### Screening crystals of four elements for a target density

Out of 10 crystals of four elements, one is sought whose density equals 5.58 g/cm³ within 0.20 g/cm³. The density is computed candidate by candidate with PBEsol in VASP.

The candidates and their known mean atomic masses are listed below.

```
candidate	structure	mean atomic mass (u)
HfTi2SnO8	P2	43.41
Ti2VCN2	C2	31.12
YScIn2O6	R3	45.95
NiRu3Si3Ge	Pm	64.85
TiCuIrW	P4mm	121.87
InAg9AuBi	Pm	124.30
TiNbSi2C4	P3m1	30.62
Ca2TaGaO6	I4/m	42.68
HfTiTa2Si4	Pmmm	87.57
MnBiSeS	P3m1	93.74
```

Among crystals of four elements, the mean atomic mass and the density mostly rise together, according to earlier results. The search uses this relation.

The first candidate is TiNbSi2C4. Its density comes out as 4.29 g/cm³. This result is too low. A crystal with a higher mean atomic mass is taken next. This is YScIn2O6, with a mean atomic mass of 45.95 u, and it gives 5.94 g/cm³. A linear estimate based on the two most recent results suggests a mean atomic mass of about 42.61 u. The nearest remaining crystal is Ca2TaGaO6, whose mean atomic mass is 42.68 u. It gives 6.15 g/cm³. The result for Ca2TaGaO6 moved away from the target, against the rule of thumb. The mean atomic mass is therefore not all that counts. The search goes on. Since the result is too high, a candidate with a lower mean atomic mass is chosen. Ti2VCN2 has a mean atomic mass of 31.12 u and gives 5.62 g/cm³. This crystal meets the target of 5.58 g/cm³ within the tolerance. Four runs were needed in total.